At what biaxial strain in the (001) plane does the Fermi velocity of GaRu (CsCl type) reach 4.91 ×10⁵ m/s, within 0.01 ×10⁵ m/s? We answer this with calculations using PBEsol in FLEUR. The crystal structures used here had been relaxed beforehand with r2SCAN. Only the following settings are available for runs: -1.5, -0.75, 0, +0.75 and +1.5 %.

A first calculation at +0.75 % yields 4.85 ×10⁵ m/s. This is too low, and one run cannot tell us which way to go. A second run at 0 % gives 4.88 ×10⁵ m/s. The linear estimate from the last two runs is about -0.75 %. The nearest setting we can use is -0.75 %, and it yields 4.92 ×10⁵ m/s. This result is close enough to the target of 4.91 ×10⁵ m/s, and we stop here after three runs.